The task is to find, among 13 crystals of two elements, a crystal with a heat capacity at 300 K of 24.5 J/(K·mol of atoms), give or take 0.2 J/(K·mol of atoms). We compute the candidates one by one with PET-OMAD-S in UPET. Earlier calculations give the mean nearest-neighbour distance of each candidate. They are listed below.

\begin{tabular}{lr}
\hline
candidate & mean nearest-neighbour distance (Å) \\
\hline
AuPt (P4/mmm) & 2.81 \\
Si7C (Amm2) & 2.14 \\
NbC (WC type) & 2.26 \\
BaO (P6\_3/mmc) & 2.60 \\
Ta3V (Fm-3m) & 2.78 \\
Al3Ag (R-3m) & 2.79 \\
CdS (NiAs type) & 2.72 \\
PtAs2 (Pa-3) & 2.45 \\
LiGa (Fd-3m) & 2.66 \\
MoP (WC type) & 2.44 \\
NiCu2 (fluorite) & 2.34 \\
WMo3 (Fm-3m) & 2.72 \\
InP (wurtzite) & 2.54 \\
\hline
\end{tabular}

Among crystals of two elements, mean nearest-neighbour distance and heat capacity at 300 K mostly rise together: a larger mean nearest-neighbour distance tends to mean a higher heat capacity at 300 K. This guides our choice.

The search begins with NbC. The result is 19.7 J/(K·mol of atoms).

That falls short. A larger mean nearest-neighbour distance should help, so we take AuPt with 2.81 Å. It yields 25.0 J/(K·mol of atoms).

A straight line through the last two results puts the target at a mean nearest-neighbour distance of about 2.76 Å. Of the remaining crystals, Ta3V comes nearest (2.78 Å). It gives 24.4 J/(K·mol of atoms).

This crystal fits, and the search is done after three runs.